This search goes through 14 crystals of space group P4/mmm to find one with a longitudinal speed of sound of 6.302 km/s within 0.200 km/s. Candidates are calculated one by one using PET-MAD-S 1.6 in UPET 0.3.1.

Here are the volumes per atom of the candidates, all from earlier calculations.

```
candidate      volume per atom (Å³)
CaSnSe2                        26.8
TaNbGe2                        17.8
Ag3Au                          17.5
CdSnTeSe                       27.7
TiNbCN                         10.5
NaSc2AgTe2Se2                  24.2
Tl2BrCl                        30.2
K2TaBiO6                       13.7
MgZn3Sb2S                      23.8
LaSc2S4I                       31.0
Ti2TaMo3                       16.2
LuAlIn2                        21.6
BaSrHf2O6                      14.2
Sc2InN3                        11.8
```

Earlier results for crystals of space group P4/mmm show that those with a larger volume per atom mostly have a lower longitudinal speed of sound. We use this to guide the choice. For TaNbGe2, the first crystal we try, the result is 4.730 km/s. Since the result is too low, the next candidate should have a smaller volume per atom. We take Sc2InN3 (11.8 Å³) and get 7.989 km/s. A linear estimate from the last two results points to a volume per atom of roughly 14.9 Å³. The closest candidate left is BaSrHf2O6, at 14.2 Å³, which gives 6.200 km/s. This crystal meets the target of 6.302 km/s within the tolerance, so we stop after three runs.